Which biaxial strain in the (11-20) plane gives GeSnTeSe (R3m) the wanted in-plane stress

Finding the biaxial strain in the (11-20) plane at which the in-plane stress of GeSnTeSe (R3m) is 0.293 GPa, within 0.050 GPa, took several PET-OMat-S calculations in UPET 0.3.1, which I describe below. Bear in mind that the calculations can be set up at -1, -0.5, +0.5 and +1 % and at no other settings.

To begin with I tried −0.5 %, which gave −0.279 GPa.

The value so far was too low, and since more stretching needs more tensile stress, the next setting had to lie on the side that corrects this. I chose +1 %, which gave 0.533 GPa.

On a straight line through the previous two points the target falls at about +0.56 %. Taking the nearest setting, +0.5 %, gave 0.282 GPa.

Since this lies within the tolerance, the search was complete after three runs.